The aim was to find the pressure at which the volume per atom of MoPI (P-6m2) reached 20.4 Å³, within 0.1 Å³. Calculations with rev-vdW-DF2 in VASP were used. Runs were possible only at 0, 1, 2 and 4 GPa.

The first run, at 0 GPa, gave 20.7 Å³.

The value so far was too high. Since pressure lowers the volume per atom, the next run used 1 GPa, which gave 20.3 Å³.

The result fell inside the tolerance, so no further runs were made. The search took two runs.

By interpolation, the exact target of 20.4 Å³ lay at about 0.75 GPa.